The transverse speed of sound across crystals of space group Pmm2 and the crystal closest to a target

We search 13 crystals of space group Pmm2 for a transverse speed of sound of 2.0 km/s, within 0.1 km/s, calculating one candidate after another with PET-OMAD-S+D3(BJ) in UPET. We already have the volume per atom for all candidates from earlier calculations. Here they are.

```
candidate  volume per atom (Å³)
GaInAsP                  23.282
MgZn5Te6                 27.768
AlIn3P4                  23.379
GaInAs2                  24.587
Cd3TeSeS                 27.846
Mg4Te3Se                 30.201
AlIn3As4                 25.961
AlIn3N4                  13.826
Cd4Te3Se                 31.444
MgZn5S6                  19.183
AlInAsP                  23.355
AlIn3Sb4                 31.941
MgZn5Se6                 22.234
```

The choice follows a trend seen for crystals of space group Pmm2. Earlier results show that a larger volume per atom mostly comes with a lower transverse speed of sound.

The first candidate is Cd3TeSeS, and its transverse speed of sound comes out as 1.6 km/s.

Too low. We move to a smaller volume per atom and take AlIn3P4, with 23.379 Å³, which gives 2.7 km/s.

Drawing a line through the last two points, the target sits near a volume per atom of 26.222 Å³. AlIn3As4 comes closest with 25.961 Å³ and gives 2.2 km/s.

A linear estimate through the last two points suggests a volume per atom near 26.994 Å³. MgZn5Te6, with 27.768 Å³, is the nearest candidate left, and it gives 1.9 km/s.

This is the crystal we were after, found after four runs.